# Search among crystals of space group P-62m for a given degree of spin polarisation near the Fermi level

Using PBE in CP2K, candidates from 12 crystals of space group P-62m are calculated one after another until one has a degree of spin polarisation near the Fermi level of 53 %, within 2 %. Structural relaxation used a different method, PBEsol.

Already available for all candidates is the mean atomic mass:

```
candidate    mean atomic mass (u)
TiCoGe                         60
Mn2P                           47
MnNiP                          48
CoMoGe                         76
MnCoP                          48
MnRuAs                         77
CrNiP                          47
CrGaP                          51
Fe2P                           48
NbMnPb                        118
Hf3Co3SiGe2                    98
NbMnGe                         73
```

Among crystals of space group P-62m, a higher mean atomic mass has mostly gone with a lower degree of spin polarisation near the Fermi level in earlier results, and the choice follows this.

First: MnRuAs, with a degree of spin polarisation near the Fermi level of 40 %. Too low. Next comes TiCoGe, with a lower mean atomic mass of 60 u, giving 14 %. Against the rule of thumb, TiCoGe moved the result away from the target, so mean atomic mass alone does not decide. The search continues. To bring the value up, Mn2P follows, whose mean atomic mass of 47 u is lower. Result: 53 %. This is the crystal the search was for, and no further candidate is checked.